# Solving for biaxial strain in the (001) plane: the volume per atom of In2CdO4 (Imma)

The task: find the biaxial strain in the (001) plane at which In2CdO4 (Imma) has a volume per atom of 13.83 Å³, to within 0.01 Å³. We compute with PBEsol in VASP. Only -0.75, 0, +0.75 and +1.5 % are available as settings for the runs.

The search begins at +1.5 %, which gives 13.95 Å³. We know that stretching a crystal usually gives it more volume. With the current value too high, this points to +0.75 %, which yields 13.90 Å³. A linear estimate puts the target at about -0.30 %. The closest available setting is 0 %, which yields 13.83 Å³. We accept this result, since it falls within the tolerance around the target 13.83 Å³. The search ends after three runs.